The question is which of 10 films that contain cadmium has a surface energy of 0.22 J/m², within 0.01 J/m². The surface energy is calculated for one candidate at a time with r2SCAN in VASP.

Here are the values of mean nearest-neighbour distance for the candidates, all from earlier calculations:

```
candidate        crystal structure   film  mean nearest-neighbour distance (Å)
Cd5Te4S(11-20)                 R3m  4.5 Å                                2.678
MgCdS2(11-20)                 P3m1  6.1 Å                                2.420
Cd2TeSe(11-20)                P3m1  6.7 Å                                2.658
Cd4HgS5(11-20)                 R3m  4.1 Å                                2.465
CdPbSeS(11-20)                 R3m  4.0 Å                                2.594
Zn2CdSeS2(100)               I-4m2  7.9 Å                                2.351
CdO(11-20)                wurtzite  7.3 Å                                2.144
Cd3Te2Se(010)                 Imm2  6.7 Å                                2.701
CdZnS2(11-20)                 P3m1  3.9 Å                                2.306
ZnCd4Te5(11-20)                R3m  4.5 Å                                2.708
```

Among films that contain cadmium, earlier results indicate that a larger mean nearest-neighbour distance usually goes with a lower surface energy. That trend is used to guide the search. The first candidate is CdO(11-20), and its surface energy comes out at 0.95 J/m². As the result lies above the target, the search continues with ZnCd4Te5(11-20), where the mean nearest-neighbour distance is larger at 2.708 Å, and obtains 0.22 J/m². This is the crystal we were looking for, so the search stops here.